Sought is the crystal among 13 crystals of three elements with a formation energy of -3.20 eV/atom, within 0.06 eV/atom. The formation energy is calculated one candidate at a time with N12 in VASP.

Earlier calculations give the following values of mean nearest-neighbour distance for the candidates.

```json
[
  {"candidate": "VMo3N4 (P-3m1)", "mean nearest-neighbour distance (Å)": 2.117},
  {"candidate": "Al3BiAs2 (Imm2)", "mean nearest-neighbour distance (Å)": 2.484},
  {"candidate": "Cd2SeS (I-42d)", "mean nearest-neighbour distance (Å)": 2.559},
  {"candidate": "InAuO2 (P6_3/mmc)", "mean nearest-neighbour distance (Å)": 2.076},
  {"candidate": "Al4Ni5Cu (P4/mmm)", "mean nearest-neighbour distance (Å)": 2.453},
  {"candidate": "MgHfO3 (R3c)", "mean nearest-neighbour distance (Å)": 2.007},
  {"candidate": "TiNbPd14 (Cmmm)", "mean nearest-neighbour distance (Å)": 2.727},
  {"candidate": "BeCu3S4 (P-43m)", "mean nearest-neighbour distance (Å)": 2.124},
  {"candidate": "In6AsN5 (P31m)", "mean nearest-neighbour distance (Å)": 2.190},
  {"candidate": "MgGeBi2 (I-42d)", "mean nearest-neighbour distance (Å)": 2.789},
  {"candidate": "BaCu3O4 (Cmmm)", "mean nearest-neighbour distance (Å)": 2.027},
  {"candidate": "BaPdO3 (P6_3/mmc)", "mean nearest-neighbour distance (Å)": 2.171},
  {"candidate": "SrIrGe3 (I4mm)", "mean nearest-neighbour distance (Å)": 2.588}
]
```

Among crystals of three elements, a larger mean nearest-neighbour distance has mostly been found together with a higher formation energy in earlier calculations, and the search is guided accordingly.

1. For In6AsN5, the first candidate, the formation energy comes out as 0.21 eV/atom.
2. The result is too high. MgHfO3, whose mean nearest-neighbour distance is smaller at 2.007 Å, follows and gives -3.17 eV/atom.

This crystal is therefore the one that was sought, and the search ends.